**Which of the crystals that contain tungsten has the wanted minimum direct gap**

This entry searches 12 crystals that contain tungsten for one with a minimum direct gap of 1.447 eV, within 0.050 eV. Each candidate is calculated in turn with rev-vdW-DF2 in VASP.

For every candidate, the mean atomic mass is known in advance. Here it is:

```
candidate           mean atomic mass (u)
W4Se5S3 (Cm)                       102.2
TiWO5 (Pmc2_1)                      44.5
WCl6 (Im-3m)                        56.6
WSiSnO6 (R3)                        47.4
WSnO5 (Pmc2_1)                      54.6
WMoTe3S (Imm2)                     115.8
W4TeSe6S (Cm)                      114.1
WMoTe3S (Pmc2_1)                   115.8
WMo3S8 (Pmm2)                       60.7
WMo3Te6Se2 (P-6m2)                 116.3
WMoTeS3 (P3m1)                      83.9
W4Se5O3 (Cm)                        98.2
```

The choice here is guided by earlier results for crystals that contain tungsten, where a higher mean atomic mass has mostly come with a smaller minimum direct gap.

1. First up is WSiSnO6, with a result of 1.733 eV.
2. Since the result is above the target, a crystal with a higher mean atomic mass comes next. WMo3S8, at 60.7 u, gives 1.448 eV.

So this is the crystal in question, and the search stops after two runs.